This page follows a search among 14 crystals of space group P3m1 for a density of 3.951 g/cm³, within 0.100 g/cm³. Each candidate gets its own PET-MAD-S 1.6 calculation in UPET 0.3.1.

For each candidate we already know the mean atomic mass, as listed below.

```
candidate  mean atomic mass (u)
Si4GePb                   65.36
MgCdHgSe3                 95.70
SiGe3Sn2                  80.57
BeCdTeSe                  82.00
LiInS2                    46.47
Al3SbN2                   38.45
AlIn3As3N                 76.28
Nb5MoP3C3                 57.45
InCu2Ag                   87.45
Si5GeSn2                  56.31
TiAl2Cu                   41.34
Al5In3N8                  36.96
Cd2PbSeS2                 95.85
Ga4Sb3As                  89.89
```

Among crystals of space group P3m1, a higher mean atomic mass mostly goes with a higher density, according to earlier results. This guides which candidate we try.

First comes Cd2PbSeS2, with a result of 5.386 g/cm³. Too high, so we pick AlIn3As3N, with a lower mean atomic mass of 76.28 u, and get 5.409 g/cm³. The result for AlIn3As3N moves away from the target, against the rule of thumb, so the mean atomic mass does not decide everything. We need a lower result, so we take Si5GeSn2, with a lower mean atomic mass of 56.31 u. The calculation gives 3.964 g/cm³. This crystal matches the target of 3.951 g/cm³, and the search ends.